**How to pick, from crystals that contain sulfur, a crystal with a given shear modulus**

Here we search among 12 crystals that contain sulfur for a crystal with a shear modulus of 56 GPa, give or take 1 GPa. Each candidate is calculated separately with PET-MAD-S 1.6 in UPET 0.3.1. The volume per atom of each candidate is already known from earlier calculations, and the table below lists it.

```
candidate    structure  volume per atom (Å³)
Pd2Te2SeS           Pm                21.953
K4SnS4           P-43m                30.402
BaTiS4            C2/c                27.976
LaS          rock salt                25.598
Ag2HgGeS4          I-4                23.263
Cu2HgSiSe3S         Cm                21.683
CdHg2S3           P3m1                25.876
Mg2ZnHgTe3S       Pmm2                29.825
La2Se2S          P-6m2                34.779
GeSnS2            R-3m                22.283
Cu2GeSe2S         Imm2                20.487
Li2Pd2PtSN8       C2/m                10.619
```

For crystals that contain sulfur, earlier results suggest that a larger volume per atom usually goes together with a lower shear modulus. This gives us a useful hint about which candidate to try next.

We begin with Mg2ZnHgTe3S, whose shear modulus comes out as 17 GPa. This is too low, so we next try a crystal with a smaller volume per atom: Li2Pd2PtSN8, whose volume per atom is 10.619 Å³. It gives 55 GPa. This crystal therefore meets the target of 56 GPa within the tolerance, and the search stops after two runs.